### Dependence of the work function of Mo2AsP (Pmn2_1) on thickness of a film with (100) faces

The aim is to find the thickness of a film with (100) faces at which the work function of Mo2AsP (Pmn2_1) reaches 4.376 eV, within 0.002 eV. This is determined by calculations with PBE in GPAW 26.7.0. The admissible settings for a run are limited to 5, 6.6, 8.3 and 9.9 Å.

The search begins at 9.9 Å, where the result is 4.371 eV.

The value from the first run was too low, and that run already used an extreme setting. So the search can only go one way. 6.6 Å comes next and gives 4.394 eV.

The target lies between the results at 6.6 Å and 9.9 Å, so the next run is made at 8.3 Å, between them. It gives 4.376 eV.

This result lies within the tolerance, and the search ended.